Calculations with MACE-MPA-0 in MACE 0.3.16 are performed on one candidate at a time to find which of 10 crystals that contain copper has a shear modulus of 50 GPa, within 2 GPa.

For each candidate, the volume per atom obtained in earlier calculations is given in the table below.

```
candidate    structure  volume per atom (Å³)
V7Cu             Im-3m                13.072
ScInCu2S4       P222_1                21.675
Al8Cu3Rh            C2                15.073
Al2Ni2CuAg5         Pm                15.578
ZnCuRh4O8        F-43m                11.494
Cu2Ag2SO          Cmm2                19.371
Ta2NbCo2Cu      I4/mmm                14.464
CoCu3Pt2          P3m1                13.399
Co2NiCu2          Immm                11.340
Al8CoCuRh2        Cmmm                16.233
```

Earlier results indicate that, within crystals that contain copper, the shear modulus mostly falls as the volume per atom rises: those with a larger volume per atom have a lower shear modulus. The search was directed on this basis.

Calculation of Cu2Ag2SO as the first candidate yields 4 GPa.

The result lies below the target. Accordingly, V7Cu, whose volume per atom of 13.072 Å³ is smaller, is calculated next and gives 50 GPa.

The search ends with V7Cu, whose value of 50 GPa satisfies the target, after two runs.